The target is a work function of 2.746 eV for Hf5CN4 (I4/m), with a tolerance of 0.002 eV. The setting varied is thickness of a film with (110) faces. Each run is a PBE calculation in Quantum ESPRESSO. Calculations can be run at 5.1, 10.2, 15.3 and 20.4 Å and at no other settings.

At 15.3 Å, the first result is 2.669 eV. This falls short of the target. To learn which way the value moves, the next run is at 10.2 Å. The result is 2.740 eV. Not far enough yet. The next setting is 5.1 Å, further in the same direction. It gives 2.746 eV. This lies close enough to the target of 2.746 eV. The search stops after three runs.